### Target uniaxial stress of TiSi2 (Fddd): determination of the required strain along [100] under uniaxial stress

At which strain along [100] under uniaxial stress does the uniaxial stress of TiSi2 (Fddd) come to 3.189 GPa, within 0.400 GPa? This is answered by optB88-vdW calculations carried out in CP2K. Only -1.5, -0.75, +0.75 and +1.5 % are supported as settings for new runs.

A first run is made at -0.75 %, giving -1.920 GPa.

It is known that more stretching needs more tensile stress. With the current value too low, +0.75 % was therefore chosen next, and 1.745 GPa was obtained.

A linear estimate from the last two runs puts the target near +1.34 %. At +1.5 %, the closest setting available, 3.451 GPa is obtained.

The target of 3.189 GPa is thus met within the tolerance, and the search is concluded after three runs.